Finding a crystal with a set longitudinal speed of sound among crystals that contain beryllium

Which of 10 crystals that contain beryllium has a longitudinal speed of sound of 8.77 km/s, within 0.10 km/s? The longitudinal speed of sound is calculated with PBEsol in VASP, one candidate at a time. Each candidate's mean atomic mass, known beforehand, is listed below.

| candidate | structure | mean atomic mass (u) |
|---|---|---|
| TaBeSi | P6_3/mmc | 73 |
| BeAl2SiAs4 | I-42m | 49 |
| Mg2BeCd2Te5 | R3m | 92 |
| MgBeO2 | P3m1 | 16 |
| MgBe3Se4 | P-43m | 46 |
| Be3CdTe4 | Cm | 81 |
| Be2SiSnSb3As | P1 | 76 |
| TiBe | CsCl type | 28 |
| ZnBeS2 | P-4m2 | 35 |
| BeAg2SnS4 | I-42m | 59 |

Earlier results for crystals that contain beryllium show that those with a higher mean atomic mass mostly have a lower longitudinal speed of sound. Used this to choose the next candidate. First candidate: Mg2BeCd2Te5, longitudinal speed of sound 3.51 km/s. That is below the target. Moved to a lower mean atomic mass with MgBeO2, at 16 u. Result: 8.80 km/s. Match found: this is the crystal that was looked for. Search closed.